Runs with PET-MAD-S 1.6 in UPET are used to find the biaxial strain in the (001) plane at which Al3GaO6 (Cm) reaches a mean nearest-neighbour distance of 1.7922 Å. A deviation of up to 0.0007 Å is accepted. The runs are limited to -1.5, -0.75, 0, +0.75 and +1.5 %.

We start at 0 %. The result is 1.7955 Å. The value so far is too high. We know that stretching a crystal usually moves its atoms apart. This points to -1.5 % as the next setting. It gives 1.7867 Å. Drawing a straight line through the last two results gives about -0.56 %. The nearest setting we can use is -0.75 %. There the value is 1.7918 Å. This is within the tolerance of the target, 1.7922 Å. The search ends here, after three runs.